The task is to find the biaxial strain in the (100) plane at which the density of Sn2SeS3 (Pm) reaches 5.062 g/cm³, within 0.005 g/cm³. LDA calculations in VASP provide the answer. We can run calculations only at 0, +1, +2 and +3 %.

The search begins at +2 %, which gives 4.989 g/cm³. The current result is too low, and stretching a crystal usually lowers its density. The search therefore tries 0 % next and obtains 5.059 g/cm³. The run at 0 % returns 5.059 g/cm³, which meets the target of 5.062 g/cm³. We stop after two runs.